# Finding the pressure that gives ReB2 (P6_3/mmc) a chosen lattice parameter c

In this example, the question is at which pressure the lattice parameter c of ReB2 (P6_3/mmc) reaches 7.45 Å, within 0.01 Å. To answer it, we run calculations with PBEsol in the unnamed code. Before you choose, check which settings are available. The calculations exist only for 0, 4, 8, 12 and 16 GPa.

To begin, a run at 8 GPa yields 7.41 Å. So far the value is too low. Since pressure usually shortens the lattice parameters, the next setting should lie on the side this points to, so we try 0 GPa. It gives 7.45 Å. We are now within the tolerance, which ends the search after two runs.